At which biaxial strain in the (001) plane does the mean nearest-neighbour distance of Rb4GeS4 (P-43m) reach 2.6662 Å, within 0.0010 Å? Calculations with PBEsol in VASP can answer this. Runs were possible at a fixed set of settings only. These were -4.5, -3, -1.5 and 0 %.

At 0 %, the calculation gives 2.6917 Å. The current value is too high. Here the physics helps, since stretching a crystal usually moves its atoms apart. The next setting is therefore -1.5 %. It gives 2.6858 Å. The change helped but fell short. A run further along, at -3 %, gives 2.6793 Å. That step went the right way but not far enough. So we go on to -4.5 %. It gives 2.6664 Å. The target is reached, and the search ends after four runs.